# Tuning the density of SnSiO4 (Cmmm) by biaxial strain in the (001) plane

The target is a density of 5.713 g/cm³ for SnSiO4 (Cmmm), with a tolerance of 0.010 g/cm³. We vary the biaxial strain in the (001) plane and compute each setting with PBE in VASP 6.6.1. Runs are possible only at -1.5, -0.75, 0, +0.75 and +1.5 %, and the search therefore stays within this set.

We start at +1.5 % and obtain 5.593 g/cm³. So far the value is too low. We know that stretching a crystal usually lowers its density. The next run therefore uses 0 % and returns 5.708 g/cm³. With this result inside the tolerance around the target of 5.713 g/cm³, the search concludes after two runs.